We look among 13 crystals of space group P4/mmm for a shear modulus of 32 GPa within 5 GPa, calculating one candidate after another with PBE in VASP 6.6.1. The table lists the volume per atom of every candidate, as known from earlier calculations.

| candidate | volume per atom (Å³) |
|---|---|
| HfNbN2 | 11.2 |
| CsKF2 | 24.9 |
| Na2TaNbO6 | 12.6 |
| Fe3Co2Pt | 12.3 |
| MgZnSe2 | 20.1 |
| BaSrCl4 | 31.3 |
| CaZrAl2O6 | 10.0 |
| MgSnSe2 | 24.8 |
| BaSrZr2O6 | 14.9 |
| YHF2 | 20.3 |
| FeCu3 | 12.0 |
| CsBaBr2Cl | 48.8 |
| FeNi | 11.3 |

Guide: for crystals of space group P4/mmm, earlier results show a lower shear modulus mostly where the volume per atom is larger. Start with FeCu3: 54 GPa. Too high. Next is BaSrZr2O6, whose volume per atom is larger (14.9 Å³). Result: 90 GPa. BaSrZr2O6 moves away from the target, so volume per atom is not the only factor. Continuing. To come down, the search turns to a larger volume per atom: BaSrCl4 (volume per atom 31.3 Å³) yields 12 GPa. By a straight line through the last two results, the target lies at a volume per atom of about 27.1 Å³, so CsKF2 (24.9 Å³) is next: 12 GPa. Too low, hence YHF2, with volume per atom 20.3 Å³, which is smaller. It gives 25 GPa. Linear estimate from the last two results: volume per atom about 17.8 Å³. Closest remaining: MgZnSe2 at 20.1 Å³, result 36 GPa. The result meets 32 GPa within the tolerance, and this crystal is the one looked for.